### Finding the pressure that gives KF (rock salt) the wanted minimum direct gap

I want to find the pressure at which the minimum direct gap of KF (rock salt) reaches 8.18 eV, within 0.06 eV, using r2SCAN calculations in GPAW. I can only run the calculations at 0, 4, 8 and 12 GPa.

I started at 0 GPa and got 6.93 eV. My starting point was already at the end of the range, and the result there was too low. That leaves only one direction to go, so the next run was 4 GPa, which gave 7.42 eV. The linear estimate from the last two runs is about 10.2 GPa. I used 12 GPa, the closest setting, and got 8.19 eV. Good enough: the result is within tolerance, and I made three runs in total.